A search of crystals of space group I-4m2 for a given elastic constant C11

This experiment searches 13 crystals of space group I-4m2 for an elastic constant C11 of 431.57 GPa, allowing 10.00 GPa either way. Each candidate is calculated separately with rigid-ion Morse, using LAMMPS.

For each candidate, the table lists the mean nearest-neighbour distance obtained in earlier calculations.

```json
[
  {"candidate": "CaZn2O3", "mean nearest-neighbour distance (Å)": 2.026},
  {"candidate": "Zr2TiSiO8", "mean nearest-neighbour distance (Å)": 1.751},
  {"candidate": "Mg2Zn3O5", "mean nearest-neighbour distance (Å)": 1.971},
  {"candidate": "Zr2SiGeO8", "mean nearest-neighbour distance (Å)": 1.726},
  {"candidate": "ZrSi2SnO8", "mean nearest-neighbour distance (Å)": 1.681},
  {"candidate": "ZrTiO4", "mean nearest-neighbour distance (Å)": 1.975},
  {"candidate": "TiSiO4", "mean nearest-neighbour distance (Å)": 1.843},
  {"candidate": "MgZn4O5", "mean nearest-neighbour distance (Å)": 1.966},
  {"candidate": "SiGeO4", "mean nearest-neighbour distance (Å)": 1.815},
  {"candidate": "SiGeSn2O8", "mean nearest-neighbour distance (Å)": 1.721},
  {"candidate": "ZrSiGeSnO8", "mean nearest-neighbour distance (Å)": 1.725},
  {"candidate": "SnSiO4", "mean nearest-neighbour distance (Å)": 1.840},
  {"candidate": "TiSi2SnO8", "mean nearest-neighbour distance (Å)": 1.672}
]
```

Among crystals of space group I-4m2, a larger mean nearest-neighbour distance has mostly gone together with a lower elastic constant C11 in earlier results. The search uses this as a guide.

1. Candidate 1 is TiSiO4, giving 340.99 GPa.
2. Because the last result falls short of the target, Zr2SiGeO8 is taken next for its smaller mean nearest-neighbour distance of 1.726 Å. Its result is 477.89 GPa.
3. From the last two points, a straight line suggests a mean nearest-neighbour distance of about 1.766 Å. Among those left, Zr2TiSiO8 is closest at 1.751 Å. Its result is 433.26 GPa.

That is within the tolerance, so this is the crystal the search was meant to find.